We look for the strain along [11-20] under uniaxial stress at which the density of GaIn3As3P (R3m) equals 4.98 g/cm³, allowing a tolerance of 0.01 g/cm³. The answer comes from calculations with PW91 in SIESTA. The runs were limited to -3, -1.5, 0, +1.5 and +3 %, and any answer has to be chosen from among these settings.

At -1.5 %, the starting point, the result is 5.05 g/cm³. Because stretching a crystal usually lowers its density, a result that is too high tells us which side to search on. The next run uses 0 % and gives 5.01 g/cm³. A straight line through the last two runs reaches the target at about +1.1 %. The nearest available setting is +1.5 %, which gives 4.98 g/cm³. That result is close enough to the target of 4.98 g/cm³, and no further runs are needed.